The aim is to find, among 10 crystals that contain hydrogen, a crystal whose degree of spin polarisation near the Fermi level is 79.8 % to within 3.0 %. Each candidate is calculated in turn with PBE using VASP 6.6.1. From earlier calculations, the volume per atom of each candidate is already known:

| candidate | structure | volume per atom (Å³) |
|---|---|---|
| Cr2HF | P-4m2 | 10.67 |
| ZrCo2SnH6 | Amm2 | 8.84 |
| Ni2H | R-3m | 7.93 |
| RuH3 | R-3c | 6.48 |
| CoRuH3 | Cmcm | 6.93 |
| K2FeAgH6 | P4/mmm | 12.39 |
| LaCeH6 | R-3m | 10.41 |
| K2FeAuH6 | P4/mmm | 12.45 |
| Ni4HCl | P2/m | 12.33 |
| Mn2HN | R-3m | 7.63 |

Earlier results for crystals that contain hydrogen show that those with a larger volume per atom mostly have a higher degree of spin polarisation near the Fermi level, which helps guide the choice of the next candidate. The search begins with Cr2HF, for which the degree of spin polarisation near the Fermi level is 64.3 %. That is too low, so the next candidate should have a volume per atom that is larger: Ni4HCl, with 12.33 Å³. It gives 55.0 %. This is a step away from the target for Ni4HCl, which the rule of thumb did not predict, so the volume per atom is not the whole story. The search continues with the remaining candidates. As the result lies below the target, the search continues with K2FeAuH6, where the volume per atom is larger at 12.45 Å³, and obtains 80.8 %. This is the one we were after, which ends the search after three runs.